The task was to find, by calculation with HSE06 in VASP 6.6.1, the biaxial strain in the (100) plane at which Cd4HgSe5 (I-4m2) has a minimum direct gap of 0.882 eV within 0.010 eV. Before these calculations, the structures had been relaxed with r2SCAN. I should say that runs are possible at 0, +1, +2 and +3 % and at nothing in between.

The first run was at 0 %, with a result of 1.103 eV. Next comes +2 %, with a result of 0.965 eV. The reason for this choice is that the first run, at an end of the available settings, gave a value that was too high, which leaves only one side open.

The linear estimate from the two latest runs is about +3.2 %. At +3 %, the nearest setting available, the result was 0.878 eV. That meets the target within the tolerance, so there was no need to go further. In all, the search used three runs.

The table below lists every run from the steps above, in the order they were done.

| strain (%) | minimum direct gap (eV) |
|---|---|
| 0 | 1.103 |
| 2 | 0.965 |
| 3 | 0.878 |